Calculations with GFN1-xTB in tblite 0.8.0, done one candidate at a time, were used to find which of 13 crystals of space group Imm2 that contain phosphorus has a Young's modulus of 71.22 GPa, within 1.00 GPa. The table lists the mean nearest-neighbour distance for each candidate, from previous calculations.

```
candidate,mean nearest-neighbour distance (Å)
Al2GaP3,2.403
B3PN2,1.647
Ga2In3As2P3,2.477
Al4GaP5,2.404
Ga2In3P5,2.470
Al3Ga2As4P,2.421
Al5SbP4,2.388
AlGaInP3,2.436
In5AsP4,2.586
Al5AsP3N,2.299
In5As3P2,2.595
Al7As2P3N2,2.252
Al3AsP2,2.388
```

Earlier results for crystals of space group Imm2 that contain phosphorus show that those with a larger mean nearest-neighbour distance mostly have a lower Young's modulus. That guides the choice here.

The calculated Young's modulus of In5AsP4, the first candidate, is 62.26 GPa. Too low, so next a crystal with a smaller mean nearest-neighbour distance: Ga2In3As2P3 (2.477 Å), which gives 71.81 GPa. This crystal meets the target within the tolerance. Total: two runs.